Here the question is at which strain along [001] under uniaxial stress the density of MnCoNi6 (P4/mmm) comes to 8.725 g/cm³ (within 0.004 g/cm³). Calculations with MEAM in LAMMPS 22 Jul 2025 provide the answer. Runs are available at -2, -1, 0, +1 and +2 % and at no other settings.

At 0 %, the starting point, the result is 8.686 g/cm³.

The value so far is too low. Since stretching a crystal usually lowers its density, the next run moved to −1 %, which gave 8.707 g/cm³.

From a straight line through the last pair of results, the target should be reached near −1.9 %. The nearest setting available to us is −2 %, and it yields 8.727 g/cm³.

That result lies within the tolerance, and no further runs were needed. The search took three runs in total.